What strain along [001] under uniaxial stress puts the band gap of VCu3S4 (P-43m) at 2.06 eV? Within 0.01 eV is good enough. We try settings one by one with N12-SX in VASP. The structures weren't relaxed with the same method. That was done beforehand with PBEsol. We can't pick any setting we like. We can run at 0, +1.2, +2.4 and +3.6 %, and only there.

First run: 0 %. Result: 2.10 eV.

Too high at the extreme setting. So we can drop that end and look only the other way. +1.2 % is next. The result is 2.06 eV. That is inside the tolerance. We end the search after two runs.